Calculations with r2SCAN, run in the unnamed plane-wave code, are used here to find the share of Ni replaced by Pt that brings the mean nearest-neighbour distance of Ni4Si3Ge (Pm) to 2.3604 Å within 0.0070 Å. The search is confined to 0, 25, 50, 75 and 100 %, as these are the only settings at which runs can be made.

A first calculation is made at 0 %. It returns 2.2786 Å.

A shortfall at the very edge of the range tells us where not to look. The search therefore continues on the one remaining side with 25 %, which returns 2.3213 Å.

A linear estimate puts the target at about 48 %. With 50 % as the closest available setting, the calculation returns 2.3570 Å.

Close enough: the search is complete.